Using UPET with PET-OMat-S, we search for the pressure at which ScAlO3 (R-3c) reaches a mean nearest-neighbour distance of 1.8892 Å, within 0.0030 Å. Calculations are available only at the following settings: 0, 5, 10, 15 and 20 GPa.

The search begins at 5 GPa, where the result is 1.9139 Å. The value so far is too high. Since pressure usually brings the atoms closer together, the next setting should lie on the side this indicates, so we try 15 GPa. It gives 1.8882 Å. That is close enough to 1.8892 Å, and the search stops after two runs. If we interpolate between the runs, exactly 1.8892 Å corresponds to about 14.61 GPa.